Search over pressure for a target lattice parameter a in GeO2 (Pa-3)

This search looks for the pressure at which GeO2 (Pa-3) has a lattice parameter a of 4.725 Å, within 0.004 Å. Each run uses CHGNet 0.3.0+D3(BJ) in the chgnet package. Runs are available only at 0, 3, 6 and 12 GPa.

The first setting is 0 GPa. It gives 4.743 Å. The last result was too high. The next setting was chosen on the side indicated by a known effect. That effect is that pressure usually shortens the lattice parameters. With 3 GPa, the value is 4.723 Å. This is within the tolerance of the target, so the search stops.